The task is to find the strain along [100] under uniaxial stress that brings the uniaxial stress of VO2 (rutile) to -2.1 GPa, within 0.3 GPa. Each run is a PBEsol calculation in VASP. Runs are available only at -2, -1, +1 and +2 %.

The search starts at +2 %, which gives 3.1 GPa. So far the value is too high. We know that more stretching needs more tensile stress. The search therefore moves to -1 %. The result is -1.4 GPa.

The last step went the right way but not far enough. So the next run is at -2 %, further on. It gives -2.7 GPa. The target, -2.1 GPa, falls between the results for -2 % and -1 %. These two settings are neighbours. Neither run comes within the tolerance. -2 % is closest, with -2.7 GPa. Linear interpolation puts the target at about -1.5 %.